# Finding a target maximum zone-centre phonon frequency without LO shift among crystals of space group P-6m2

Which of 10 crystals of space group P-6m2 has a maximum zone-centre phonon frequency without LO shift of 911 cm⁻¹, within 20 cm⁻¹? I calculate the maximum zone-centre phonon frequency without LO shift with SevenNet-l3i5 in SevenNet, one candidate at a time.

The table below lists the mean nearest-neighbour distance of each candidate, taken from earlier calculations.

```
candidate    mean nearest-neighbour distance (Å)
NbMnFe4                                   2.4706
MgCuO2                                    2.0415
TaReB4                                    1.9459
Ru6GePb                                   2.6982
YSc2AlO6                                  2.0328
InNi4Si                                   2.3773
FeNi2Pt                                   2.4956
Mg3CuS4                                   2.4499
TiPd4Ge                                   2.5915
ZrCo6Si3Ge3                               2.4022
```

In earlier results for crystals of space group P-6m2, the mean nearest-neighbour distance and the maximum zone-centre phonon frequency without LO shift mostly move in opposite directions: a larger mean nearest-neighbour distance usually means a lower maximum zone-centre phonon frequency without LO shift. I let this guide the search. I begin the search with TiPd4Ge and obtain 220 cm⁻¹. This is too low, so I take a crystal with a smaller mean nearest-neighbour distance next: TaReB4, whose mean nearest-neighbour distance is 1.9459 Å. It gives 915 cm⁻¹. That fits 911 cm⁻¹ within the tolerance, and the search ends after two runs.